ZnSiO3 (Ibam): finding the right share of Zn replaced by Mg for a target band gap

At which share of Zn replaced by Mg does the band gap of ZnSiO3 (Ibam) come to 6.569 eV, give or take 0.040 eV? We answer this with PBE0 runs in the unnamed code. The crystal structures were relaxed beforehand with PBEsol. The available settings are limited to 0, 25, 50, 75 and 100 %, and the answer must be sought among these.

The first run, at 75 %, gives 6.780 eV. That is too high, and one run doesn't show which way to go, so we tried 25 % next. It gives 6.339 eV.

From a straight line through the two latest results, the target should be near 51 %. At 50 %, the closest option, the result is 6.595 eV. Close enough to 6.569 eV, so we're done.